Target: a lattice parameter b of 3.286 Å ± 0.001 Å for HfO2 (Pnma). Parameter varied: pressure. Method: PBEsol, SIESTA 5.4.2. Calculations can be carried out at the following settings only: 0, 1.5, 3 and 4.5 GPa.

At 0 GPa the first result is 3.294 Å. The current result is too high. It is known that pressure usually shortens the lattice parameters, so the search moves to 3 GPa, where the value is 3.278 Å. The last two runs, joined by a straight line, place the target at about 1.5 GPa. At 1.5 GPa, the nearest setting available, the result is 3.286 Å. This is within the tolerance, and the search ends.